For 13 crystals that contain niobium, a band gap of 1.219 eV is sought, within 0.200 eV. One candidate at a time is calculated, using HSE03 in VASP 6.6.1. A separate method, PBEsol, was used earlier to relax the structures.

For each candidate, the mean atomic mass is known in advance. The values are as follows.

```
candidate       structure  mean atomic mass (u)
Li4YNbN4             P2/m                  26.6
Na2TaNbO6             R-3                  41.6
Li2TaNbO6             R-3                  38.4
SrLi2TaNbO7          Cmmm                  40.6
TaNbCr2O8            Imm2                  42.2
LiNbO3               R-3c                  29.6
TaNbO5             P2_1/m                  50.6
ScNbGe2O8             I-4                  34.3
NbCrO4             I4_1md                  34.8
NbCu3S4             P-43m                  51.5
La2Nb2O9             C2/m                  46.7
Ta2Nb2CrN5          P-6m2                  67.0
NbFeAs       half-Heusler                  74.6
```

The choice is guided by earlier results for crystals that contain niobium. In these, a higher mean atomic mass mostly went with a smaller band gap.

For TaNbCr2O8, taken first, a band gap of 3.024 eV is found. The result is too high. A higher mean atomic mass is therefore sought. NbCu3S4 is chosen (51.5 u), and it gives 2.456 eV. A linear estimate points to a mean atomic mass of about 71.8 u. Among the remaining crystals, NbFeAs is closest (74.6 u). For it, 1.201 eV is found. The target of 1.219 eV is met by this crystal. The search stops here.